### Screening crystals of three elements by minimum direct gap

The task is to find, among 11 crystals of three elements, a crystal whose minimum direct gap is 1.6 eV within 0.2 eV. Each candidate is calculated in turn with PBEsol, using GPAW 26.7.0. Before these calculations, all structures were relaxed with a different method, r2SCAN. The following table gives the known mean atomic mass for every candidate.

| candidate | structure | mean atomic mass (u) |
|---|---|---|
| AlBN2 | Pmc2_1 | 16.45 |
| Pb2SbBr | P3m1 | 154.02 |
| Al2SiO5 | Pnma | 20.26 |
| LiAlSe2 | I-42d | 47.97 |
| InP3O9 | Cc | 27.06 |
| Y2Mg3As4 | P-43m | 61.16 |
| TlPbI3 | cubic perovskite | 158.46 |
| Si3GeO8 | P3 | 23.74 |
| HfSnO4 | P-4m2 | 60.20 |
| ZnCd3S4 | I-42m | 66.36 |
| ZrHfO4 | I4_1/a | 55.62 |

Earlier results for crystals of three elements show that those with a higher mean atomic mass mostly have a smaller minimum direct gap. This guides the choice of the next candidate.

For the first candidate, ZrHfO4, the result is 4.3 eV.

Above the target: the next choice is Pb2SbBr, with a higher mean atomic mass of 154.02 u, giving 0.6 eV.

The result is too low. With a lower mean atomic mass of 66.36 u, ZnCd3S4 is next and gives 1.2 eV.

Too low, so we move to a lower mean atomic mass. For HfSnO4, with 60.20 u, the result is 2.0 eV.

Too high, so we move to a higher mean atomic mass. For Y2Mg3As4, with 61.16 u, the result is 1.6 eV.

That meets the tolerance. The search ends here after five runs.